### Biaxial strain in the (001) plane as a control on the minimum direct gap of ZrTiO4 (I-4m2)

We sought the biaxial strain in the (001) plane at which the minimum direct gap of ZrTiO4 (I-4m2) reached 3.75 eV to within 0.01 eV, using HSE06 calculations in VASP. The structures had been relaxed beforehand with PBE. Runs were possible only at 0, +1.5, +3 and +4.5 %.

Starting at 0 %, we obtained 3.90 eV. With the first run at one end of the range and its value too high, the remaining settings all lay on one side. We ran +1.5 % next and obtained 3.81 eV.

A linear estimate from the last two runs put the target near +2.5 %, so we ran at +3 %, the closest setting available. It gave 3.75 eV. This was within the tolerance, and the search ended after three runs.